## Electron affinity as the selection criterion among sheets that contain selenium

The aim was to find which of 10 sheets that contain selenium had an electron affinity of 3.908 eV, within 0.020 eV. The electron affinity was calculated for one candidate at a time with PBE+D3(BJ) in PySCF 2.15.1. Values of band gap for all candidates were available from earlier calculations and are tabulated below.

\begin{tabular}{lrr}
\hline
candidate & form & band gap (eV) \\
\hline
Sb2TeSe2 & 2 layers & 0.407 \\
Bi2Sb4Te6Se3 & single layer & 0.800 \\
Sb2Se3 & 3 layers & 0.159 \\
BiSb3Te4Se2 & single layer & 0.730 \\
Bi2Sb2Te5Se & single layer & 0.776 \\
GaInSeS & 3 layers & 0.908 \\
InBiTeSe2 & single layer & 0.474 \\
GaInSe2 & 2 layers & 1.111 \\
GaSe & 2 layers & 1.476 \\
InSe & 3 layers & 0.810 \\
\hline
\end{tabular}

Earlier results for sheets that contain selenium showed that those with a larger band gap mostly had a smaller electron affinity. This trend guided the choice of candidates.

Candidate 1, InSe, gave an electron affinity of 4.653 eV. Above target, so the search moved to a larger band gap: GaSe (1.476 eV) gave 3.905 eV. This crystal met the target, so the search stopped here.